The question addressed here is which of 10 crystals that contain indium reaches a Young's modulus of 277.07 GPa, with a tolerance of 9.00 GPa. It is answered by calculating the Young's modulus with PET-OMat-S in UPET, candidate by candidate.

The formation energy of each candidate is known from earlier calculations and is listed below.

\begin{tabular}{lrr}
\hline
candidate & structure & formation energy (eV/atom) \\
\hline
AlGaInSb3 & Cm & -0.1196 \\
Sc2AlIn3N6 & P31m & -0.7593 \\
InNiCu2 & P4/mmm & -0.0281 \\
GaIn4P5 & R3m & -0.2490 \\
InCu2Ag & P-3m1 & 0.2039 \\
Al2GaIn2Sb5 & Imm2 & -0.1224 \\
Nb2InCoS2 & Pm & -0.4383 \\
ScAl2In2N5 & C2/m & -0.6477 \\
Al5In2Sb5P2 & Cm & -0.1996 \\
AlGaIn2Sb4 & P1 & -0.1177 \\
\hline
\end{tabular}

Among crystals that contain indium, earlier results indicate that a higher formation energy mostly goes with a lower Young's modulus. The choice of candidates follows this trend.

InCu2Ag is taken as the starting candidate, and its Young's modulus is found to be 53.20 GPa. With the value too low, ScAl2In2N5 is chosen next for its lower formation energy of -0.6477 eV/atom. The calculation returns 287.73 GPa. Too high, so Nb2InCoS2 is tried next, with a higher formation energy of -0.4383 eV/atom. Its result is 146.22 GPa. After three runs, the search is closed without a result. The rule used to select candidates, taken together with the values already computed, places the required formation energy between -0.6477 eV/atom and -0.4383 eV/atom. No untried candidate lies in this range. Of the crystals examined, ScAl2In2N5 came nearest, with 287.73 GPa.